Which of 10 crystals that contain nickel has an elastic constant C11 of 254.4 GPa, to within 5.0 GPa? We calculate the elastic constant C11 for one candidate at a time, using SevenNet-l3i5 in SevenNet.

The table below lists, for each candidate, the volume per atom obtained in earlier calculations.

```
candidate	volume per atom (Å³)
FeCo2Ni (P-6m2)	10.7
MnCoNiGe (F-43m)	11.9
CoNiRuGe6 (P3m1)	15.7
Co2NiCu (I4/mmm)	11.1
Ni5Pd2Pt (P4/mmm)	12.8
Ni3Sn2Sb (P6/mmm)	17.9
FeNi2Pt (P-6m2)	12.6
FeNi3Si4 (R3)	11.3
Mg3Ni8Pd (P-4m2)	13.0
Ni3Pt (Cu3Au type)	12.2
```

For crystals that contain nickel, earlier results indicate that volume per atom and elastic constant C11 mostly run against each other. A larger volume per atom tends to mean a smaller value of elastic constant C11, and we let this steer the search.

We start with FeCo2Ni, for which the calculation gives 540.5 GPa. This is too high, so we turn to a crystal with a larger volume per atom: CoNiRuGe6, whose volume per atom is 15.7 Å³. It gives 130.4 GPa. The value lies below the target, so the next candidate should have a smaller volume per atom. We take Mg3Ni8Pd, with 13.0 Å³, and obtain 224.6 GPa. From a linear estimate through the last two results, the target should lie at a volume per atom near 12.1 Å³. Of the candidates still open, Ni3Pt at 12.2 Å³ is nearest. It gives 279.5 GPa. A straight line through the last two results puts the target at a volume per atom of about 12.6 Å³. Of the candidates left, FeNi2Pt comes nearest with 12.6 Å³, and it gives 252.8 GPa. This is the crystal we were looking for, and it took five runs to find it.